Runs with LDA in VASP were used to locate the biaxial strain in the (001) plane at which the density of states near the Fermi level of Sr2HfRuO6 (P4/mbm) equals 0.349 states/eV per atom to within 0.004 states/eV per atom. The set of possible settings is fixed: -2, -1, 0, +1 and +2 %.

The first run, at 0 %, gives 0.360 states/eV per atom. The value is above the target. With a single point the direction is unknown, so I tried -2 % next, which gives 0.327 states/eV per atom. Drawing a straight line through the last two results gives roughly -0.7 %. The next run is at -1 %, the nearest available setting, and gives 0.340 states/eV per atom. The search ends without a match. The results for -1 % and 0 %, which are adjacent settings, bracket 0.349 states/eV per atom, yet both miss the tolerance. Best is -1 % with 0.340 states/eV per atom, and interpolating linearly gives about -0.6 %.